At which biaxial strain in the (001) plane does the strain normal to the plane of AlGa5N6 (Cm) come to 2.253 %, within 0.200 %? We determine this with PET-OMAD-S+D3(BJ) in UPET. Calculations are possible at -3, -1.5, +1.5 and +3 % and at no intermediate or further settings.

A first calculation at +3 % gives −2.400 %. The current result is too low. It is known that a crystal that is stretched in a plane usually gets thinner across it. The search accordingly steps to −1.5 %, where the value becomes 1.194 %. A straight line through the last two runs reaches the target at about −2.8 %. The nearest available setting is −3 %, and it gives 2.360 %. This lies within the tolerance of the target, so the search ends.